At which biaxial strain in the (010) plane does the in-plane stress of ZrHf2Si3N8 (P1) reach 2.9 GPa, within 0.6 GPa? Calculations with PBEsol in VASP answer this. Only the settings -2, -1, +1 and +2 % are available for a run, and the search stays within them.

The first run, at −2 %, gives −6.7 GPa.

At this point the value is too low. The next run uses +1 %, because more stretching needs more tensile stress, and it gives 2.7 GPa. The search ends here, since the result matches 2.9 GPa within the tolerance.